### The thickness of a film with (001) faces at which BaCl2 (Pnma) reaches a chosen surface energy

The question is which thickness of a film with (001) faces gives BaCl2 (Pnma) a surface energy of 0.121 J/m², to within 0.004 J/m², and it is answered by PET-OMat-S calculations in UPET. Calculations are available only at 4.7, 9.4, 14 and 18.7 Å, so the answer has to be chosen from among these settings.

We begin at 14 Å and obtain 0.207 J/m². That lies above the target. To learn which way to move, we add a run at 9.4 Å, which gives 0.192 J/m². Since the last step helped without reaching the target, we continue in the same direction to 4.7 Å. The result is 0.121 J/m². With this result inside the tolerance, the search is finished.